The target was a shear modulus of 146.1 GPa, within 4.0 GPa, among 13 crystals that contain titanium. Calculations used PET-OMAD-S in UPET, one candidate at a time.

The table below records the volume per atom of each candidate, taken from earlier calculations.

```
candidate   structure  volume per atom (Å³)
Ti4Mo3N7         C2/m                 9.570
HfTiSi2Ge2         C2                15.657
Ti3SiC2      P6_3/mmc                11.745
Ti5SeS3            Cm                16.318
TiTaW2           Pmmm                16.054
TiRu        CsCl type                14.105
Ti3Nb2CN4         R3m                 9.899
Ti2NiPtGe2      P-4m2                15.981
TiAlIrRu        F-43m                13.743
Ti7TaSi8         Pmmm                14.338
HfTi3C4         Pm-3m                10.591
TiMo2N3          P2/m                 9.693
TiWMo2Si8       I-4m2                13.412
```

The search drew on earlier results for crystals that contain titanium, in which a larger volume per atom mostly coincided with a lower shear modulus.

Candidate 1, TiWMo2Si8, gave a shear modulus of 138.2 GPa.

Too low. A smaller volume per atom was sought, and Ti3SiC2, at 11.745 Å³, gave 132.0 GPa.

For Ti3SiC2, the value went the wrong way despite the rule of thumb. The volume per atom alone did not decide the outcome, and the search went on. Since the value fell short of the target, HfTi3C4 was chosen for its smaller volume per atom of 10.591 Å³. Its result was 145.5 GPa.

The match was found here, after three runs.